The aim is to find, among 9 crystals of two elements, one with a net spin moment per atom of 1.17 μB, within 0.04 μB. Candidates are calculated one by one with vdW-DF-C09 in SIESTA. All geometries come from an earlier relaxation with PBE.

Below is the density of states near the Fermi level for each candidate, as found in earlier calculations.

| candidate | structure | DOS within 0.2 eV of the Fermi level (states/eV per atom) |
|---|---|---|
| Ni5Pd3 | I4/mmm | 1.72 |
| FeNi | WC type | 0.88 |
| FeNi | R-3m | 0.91 |
| Mn7Co | Pmmm | 1.29 |
| CoRh | R-3m | 1.60 |
| Co6Pd | C2/m | 1.14 |
| FeNi5 | P-3m1 | 1.40 |
| FeNi3 | Cu3Au type | 0.75 |
| Co2Ru | CdI2 type | 1.53 |

The choice is guided by earlier results for crystals of two elements: where the density of states near the Fermi level is higher, the net spin moment per atom is mostly smaller.

First: FeNi5. Result: 0.95 μB.

That is too low, so the next candidate has a lower density of states near the Fermi level: Mn7Co, at 1.29 states/eV per atom. It gives 0.08 μB.

The result of Mn7Co is further from the target, not closer. So more than the density of states near the Fermi level is at work. The search goes on. Since the value is too low, FeNi3 is tried next for its lower density of states near the Fermi level of 0.75 states/eV per atom. It gives 1.19 μB.

The result lies within the tolerance, so this is the crystal being sought.